**Tuning the Fermi velocity of ZrH2 (I4/mmm) by pressure**

The aim here is to find the pressure at which the Fermi velocity of ZrH2 (I4/mmm) reaches 5.0 ×10⁵ m/s, within 0.1 ×10⁵ m/s. The calculations use PBEsol in the unnamed plane-wave code. Calculations were possible only at 0, 4, 8 and 16 GPa.

The first run, at 0 GPa, gives 4.5 ×10⁵ m/s. Because the starting setting was already at the edge of the range, a result that is too low leaves the search with only one direction to move in. Trying 8 GPa next gives 5.0 ×10⁵ m/s. Since the result now agrees with the target within the tolerance, no further runs are needed.